## Finding the biaxial strain in the (0001) plane that gives AlGa2N3 (P3m1) the wanted band gap

The question here is at which biaxial strain in the (0001) plane the band gap of AlGa2N3 (P3m1) reaches 4.43 eV, within 0.01 eV. I answer it with calculations using G0W0@HSE06 in VASP 6.6.1. Before these calculations, all structures were relaxed with HSE06. The setup allows runs at -2, -1, 0, +1 and +2 %, with no settings in between or beyond these.

At 0 % the result is 4.38 eV. The value is too low, but one point does not show the direction. I try -2 % next, which gives 4.47 eV. A straight line through the last two runs reaches the target at about -1.1 %. The nearest available setting is -1 %, which gives 4.43 eV. This lies within the tolerance of the target, so the search ends here.

The runs described so far are listed below in the order in which they were done.

```
strain (%),band gap (eV)
0,4.38
-2,4.47
-1,4.43
```